ScInO3 (C2/m): finding the pressure that gives the wanted lattice parameter a

Goal for ScInO3 (C2/m): find the pressure that gives a lattice parameter a of 11.7949 Å, to within 0.0200 Å. Runs are done in VASP at the PBEsol level. We can set up runs at 0, 2.5, 5 and 10 GPa and at no other setting.

Run 1, at 0 GPa, yields 11.9566 Å.

Current value too high. As pressure usually shortens the lattice parameters, 5 GPa is the setting to try now. It gives 11.8044 Å.

Target reached, and the search ends after two runs.